### Which of the films with (001) faces has the wanted ionisation energy

Here the question is which of 11 films with (001) faces gives an ionisation energy of 5.934 eV. A deviation of 0.100 eV is allowed. The ionisation energy is calculated candidate by candidate, using LDA in CP2K. These calculations used fixed structures. They had been relaxed earlier with r2SCAN. Each candidate's band gap comes from an earlier calculation. The table gathers these values.

```
candidate         crystal structure             film  band gap (eV)
SiGe(001)                      C2/c  9.6 Å, H-capped           0.52
CaTiO3(001)                    Pnma           10.7 Å           2.58
NaIO4(001)                   I4_1/a           11.4 Å           2.40
KNaTe(001)                     Pnma            4.6 Å           1.89
Al2Ga2GeO8(001)                C2/m           22.9 Å           1.44
ScGaO3(001)                    Pnma           10.0 Å           2.78
TiO2(001)                      C2/m           12.5 Å           2.38
MgInBr3(001)                   Pnma           15.1 Å           1.99
Rb2CuBr2Cl2(001)               Cmce            3.6 Å           0.86
AgBr(001)                 rock salt           14.2 Å           0.50
CaMoO4(001)                  I4_1/a            5.7 Å           3.54
```

The choice is guided by earlier results. In films with (001) faces, the band gap and the ionisation energy mostly rise together. A larger band gap points to a higher ionisation energy.

1. ScGaO3(001) is calculated first. The result is 6.759 eV.
2. This lies above the target. A smaller band gap should help. TiO2(001) is taken next, with a band gap of 2.38 eV. The result is 7.211 eV.
3. This step went the wrong way. TiO2(001) was chosen for its band gap, but the result moved away. The band gap alone does not decide. The search continues. Result too high. Next candidate Al2Ga2GeO8(001), band gap 1.44 eV, smaller than before. Result 7.033 eV.
4. The value is too high. The next crystal, Rb2CuBr2Cl2(001), has a smaller band gap: 0.86 eV. It gives 5.996 eV.

The search ends here. This crystal is the one sought.